The question considered here is the biaxial strain in the (001) plane at which RuO2 (rutile) attains a mean nearest-neighbour distance of 1.947 Å, with a tolerance of 0.003 Å. Calculations with PBEsol, carried out in VASP, are used to answer it. Calculations are available only at -2.4, -1.2, 0, +1.2 and +2.4 %.

The search begins at −1.2 %, where the result is 1.918 Å.

So far the result is too low. It is known that stretching a crystal usually moves its atoms apart. The search therefore moves to +1.2 %, and the result there is 1.948 Å.

This satisfies the tolerance. The search therefore ends, having required two runs in total.

By interpolation between the runs, the exact target of 1.947 Å would correspond to about +1.12 %.